This section describes a search for the share of Ge replaced by Si that brings the density of Ge2Sn3 (Cm) to 4.90 g/cm³, within a tolerance of 0.04 g/cm³. All runs used PBEsol in GPAW. Only the settings 0, 25, 50, 87.5 and 100 % are accessible in these calculations.

We started at 100 %, which gives 4.82 g/cm³. Because the first run was made at an extreme setting and its value came out too low, the search can move in one direction only. With 50 %, the result is 5.22 g/cm³.

The linear estimate based on the last two runs is about 90 %. At 87.5 %, the nearest setting available, the result is 4.92 g/cm³. That result lies within the tolerance, so the search stops after three runs.